We looked for a crystal among 12 crystals that contain sodium whose minimum direct gap is 2.26 eV, within 0.08 eV, calculating one candidate at a time using PBE in Quantum ESPRESSO. Be aware that the structures were not relaxed with the same method. The relaxation was done earlier with PBEsol. Below are the candidates with their mean atomic mass, a property known in advance.

| candidate | mean atomic mass (u) |
|---|---|
| NaLaSn2O6 (I-42m) | 49.53 |
| NaLaSn2O6 (P4/mmm) | 49.53 |
| NaInTe2 (I4/mcm) | 98.25 |
| NaLaPb2O6 (I-42m) | 67.23 |
| Na2Sb2TeSe3 (Pm) | 81.75 |
| NaAg3I4 (P-43m) | 106.78 |
| Na3PS4 (I-43m) | 28.52 |
| Na2Li2TeO (R3m) | 33.91 |
| NaLiAl2S4 (C222_1) | 26.52 |
| Na2NbBiO6 (R3) | 44.39 |
| Na3LiICl3 (R3m) | 38.65 |
| NaNO2 (Imm2) | 17.25 |

The choice is guided by earlier results for crystals that contain sodium. In these, crystals with a higher mean atomic mass mostly have a smaller minimum direct gap.

First in line is NaLaPb2O6. Its minimum direct gap is 0.18 eV.

Too low, so we looked for a lower mean atomic mass. The choice is NaNO2, whose mean atomic mass is 17.25 u, and the result is 2.62 eV.

A straight line through the last two results puts the target at a mean atomic mass of about 24.62 u. Of the crystals left, NaLiAl2S4 comes nearest (26.52 u), and it gives 3.55 eV.

The result for NaLiAl2S4 moved away from the target, against the rule of thumb, so the mean atomic mass is not all that matters. The search continues. Since the value is too high, the next candidate should have a higher mean atomic mass. That is NaLaSn2O6 (I-42m), at 49.53 u, and it yields 2.07 eV.

A straight-line estimate through the last two results lands at a mean atomic mass of about 46.58 u. Since Na2NbBiO6, at 44.39 u, is closest among the rest, it was run next and gave 1.62 eV.

Here Na2NbBiO6 moved the result away from the target, against expectation from the rule of thumb. The mean atomic mass alone does not settle it, and we go on. Since the value is too low, the next candidate should have a lower mean atomic mass. That is Na3PS4, at 28.52 u, and it yields 2.22 eV.

This crystal meets the target of 2.26 eV and is the one we wanted. The search took six runs.